# Finding the biaxial strain in the (0001) plane that gives Sc2InN3 (P-3m1) a chosen maximum zone-centre phonon frequency without LO shift

For Sc2InN3 (P-3m1), we look for the biaxial strain in the (0001) plane that gives a maximum zone-centre phonon frequency without LO shift of 592.9 cm⁻¹ (within 2.0 cm⁻¹). Calculations with LDA in the unnamed plane-wave code will tell us. The answer must come from the settings we can actually run. Those are 0, +1, +2 and +3 %, and only those.

Run one, at 0 %, gives 629.6 cm⁻¹. The first run sat at the edge of the available settings. Its result was too high, so every remaining candidate lies on one side. We try +2 % and get 605.7 cm⁻¹.

Draw a straight line through the last two runs. It reaches the target at about +3.1 %. The nearest available setting is +3 %. It gives 594.0 cm⁻¹. That meets the tolerance. No further runs are needed.